The question addressed was which of 15 crystals of space group I4_1/amd would have an effective hole mass of 1.775 mₑ with a tolerance of 0.100 mₑ. Calculations with r2SCAN in the unnamed code were performed on one candidate at a time.

The table below gives the band gap of every candidate, as known from previous calculations.

| candidate | band gap (eV) |
|---|---|
| MgWO4 | 4.96 |
| BaAg2O2 | 2.17 |
| CaHfN2 | 0.50 |
| LuAgS2 | 1.18 |
| HfSiS4 | 2.04 |
| TiSiS4 | 1.00 |
| HfCdN2 | 1.00 |
| TiO2 | 2.53 |
| SrAg2O2 | 1.79 |
| SnO2 | 2.33 |
| CaAg2O2 | 1.65 |
| PaYO4 | 3.22 |
| ZnAu2O4 | 1.14 |
| LuVO4 | 3.32 |
| BSbO4 | 2.40 |

For crystals of space group I4_1/amd, previous results indicated that the band gap and the effective hole mass mostly rose together, those with a larger band gap having a larger effective hole mass. This informed the selection.

Starting with CaHfN2, the calculation gave 0.588 mₑ.

To raise the result, a candidate with a larger band gap was selected, namely LuAgS2 (1.18 eV). It gave 0.527 mₑ.

Against the expected tendency, LuAgS2 gave a value further from the target, so the band gap could not account for everything. Being too low, the result led to the choice of HfSiS4, a crystal with a larger band gap of 2.04 eV, which yielded 0.972 mₑ.

A linear estimate based on the last two results gave a band gap of about 3.59 eV. The candidate LuVO4, with 3.32 eV, was closest and resulted in 6.675 mₑ.

A straight line through the last two results put the target at a band gap of about 2.22 eV. Of the candidates left, BaAg2O2 came nearest, at 2.17 eV, and it gave 0.670 mₑ.

By a linear estimate from the two latest results, the target corresponds to a band gap of about 2.38 eV. The closest remaining candidate, BSbO4 at 2.40 eV, yielded 1.758 mₑ.

This result identified the crystal that had been sought, after six runs.